To find the strain along [001] under uniaxial stress that brings the density of Cu3Au5Sn8 (P2/m) to 10.561 g/cm³ within 0.007 g/cm³, runs with PBEsol in VASP are made at several settings. Runs could be performed at -1, 0, +1 and +2 % and at no other settings.

Starting at +2 %, the value obtained is 10.473 g/cm³. Here the value was too low, and stretching a crystal usually lowers its density. The next setting chosen on that basis was +1 %, giving 10.515 g/cm³. Drawing a straight line through the last two results puts the target near -0.1 %, so the next run is at 0 %, the closest setting available. It gives 10.560 g/cm³. Since this is within the tolerance of the target value, the search was complete after three runs.

The runs described above are collected in the table below, in the order in which they were carried out.

```
strain (%)  density (g/cm³)
2                    10.473
1                    10.515
0                    10.560
```